## Finding a wanted band gap within crystals of space group I-4m2

This search looked for a band gap of 6.341 eV, within 0.200 eV, among 10 crystals of space group I-4m2. The band gap was computed candidate by candidate with LDA in Quantum ESPRESSO. The calculations used structures relaxed beforehand with r2SCAN. Known values of the mean atomic mass for the candidates were as follows.

| candidate | mean atomic mass (u) |
|---|---|
| Sc3Si2N3O4 | 24.75 |
| KGaF4 | 30.80 |
| TiTaO4 | 48.80 |
| HfTiCN | 63.09 |
| KInF4 | 38.32 |
| TiWO4 | 49.28 |
| Sc2GeS4 | 41.54 |
| GaSb | 95.74 |
| Si4SnC5 | 29.11 |
| KAlF4 | 23.68 |

Among crystals of space group I-4m2, a higher mean atomic mass had mostly gone with a smaller band gap in earlier results. The search used this as a guide, within crystals of space group I-4m2 only.

The first candidate was Si4SnC5, with a calculated band gap of 1.093 eV. The result lay below the target. The next candidate, KAlF4, had a lower mean atomic mass (23.68 u) and gave 6.325 eV. It matched 6.341 eV within the tolerance, which identified it as the crystal looked for. The search took two runs.